There are 12 films with (100) faces. We need one with a work function of 4.3 eV within 0.1 eV. Each candidate is run separately with PBEsol in GPAW. Earlier calculations give the mean nearest-neighbour distance of each candidate:

| candidate | crystal structure | film | mean nearest-neighbour distance (Å) |
|---|---|---|---|
| Cr2AlB2(100) | Cmmm | 4.4 Å | 1.997 |
| TiSi2(100) | Fddd | 3.6 Å | 2.454 |
| KCo2SbAs(100) | I4mm | 5.7 Å | 2.499 |
| CeIr2P2(100) | P4/nmm | 6.2 Å | 2.463 |
| ZrGe(100) | NiAs type | 3.8 Å | 2.647 |
| NiPtSiGe(100) | Pmn2_1 | 3.5 Å | 2.364 |
| Tl2NiSnTe4(100) | I-42m | 4.2 Å | 2.745 |
| TiNb(100) | Cmmm | 8.1 Å | 2.706 |
| SiGe2C(100) | Pmn2_1 | 9.3 Å | 2.037 |
| RuP2(100) | Pnnm | 10.2 Å | 2.250 |
| TaNb(100) | Cmmm | 6.5 Å | 2.733 |
| BaMgGe(100) | P4/nmm | 11.6 Å | 2.959 |

For films with (100) faces, earlier results show a trend: those with a larger mean nearest-neighbour distance mostly have a smaller work function. The search uses this.

Start: NiPtSiGe(100), with a work function of 4.9 eV. Too high, so we look for a larger mean nearest-neighbour distance. ZrGe(100) has 2.647 Å. It gives 4.4 eV. That matches the target of 4.3 eV. This is the crystal sought.